**Matching a set substitution energy among tin-doped crystals**

This search goes through 11 tin-doped crystals, one at a time, until one shows a substitution energy of 5.0 eV within 0.2 eV. Method: r2SCAN+D3(BJ)-ATM in the unnamed plane-wave code.

Each candidate and its change in volume per atom, computed earlier:

| candidate | crystal structure | defect | change in volume (%) |
|---|---|---|---|
| Na3VO4 | I-42m | Sn-doped, cell of 32 atoms | 3.02 |
| ZrO2 | P4_2/nmc | Sn-doped, cell of 48 atoms | 0.37 |
| Mg2GeO4 | spinel | Sn-doped, cell of 56 atoms | 1.54 |
| Zn2PN3 | Cmc2_1 | Sn-doped, cell of 36 atoms | 4.02 |
| Ga6In2Sb3As5 | P3m1 | Sn-doped, cell of 48 atoms | -0.29 |
| RuP3 | P-1 | Sn-doped, cell of 48 atoms | 1.70 |
| PdBi2 | I4/mmm | Sn-doped, −1.2% biaxial strain in the (001) plane, cell of 27 atoms | -0.41 |
| GaInN2 | Cm | Sn-doped, cell of 36 atoms | 2.26 |
| Hf4CN2 | I-4m2 | Sn-doped, cell of 35 atoms | 0.97 |
| ZnS | P6_3mc | Sn-doped, cell of 32 atoms | 2.55 |
| Si4GeC3 | Amm2 | Sn-doped, cell of 32 atoms | 0.95 |

For tin-doped crystals, earlier calculations found a higher substitution energy mostly where the change in volume per atom is larger. The next candidate is picked on that basis. Starting with Sn-doped Hf4CN2: 3.9 eV. Since the value is too low, Sn-doped Mg2GeO4 is tried next for its larger change in volume per atom of 1.54 %. It gives 0.7 eV. Contrary to the rule of thumb, Sn-doped Mg2GeO4 moved away from the target, so the change in volume per atom is not all that matters. The search continues. Since the value is too low, Sn-doped Zn2PN3 is tried next for its larger change in volume per atom of 4.02 %. It gives 5.0 eV. This is the crystal sought, and the search ends.